The aim is to find the biaxial strain in the (0001) plane at which TiAs (NiAs type) has a density of 5.768 g/cm³, within 0.007 g/cm³. Method: PBEsol in CP2K 2026.2. The search is limited to -0.8, 0, +0.8 and +1.6 %, as runs at other settings are not possible.

Starting at 0 % gives 5.861 g/cm³. The value so far is too high. Since stretching a crystal usually lowers its density, the next setting is +1.6 %. It gives 5.769 g/cm³. The result lies within the tolerance, so no further run is needed.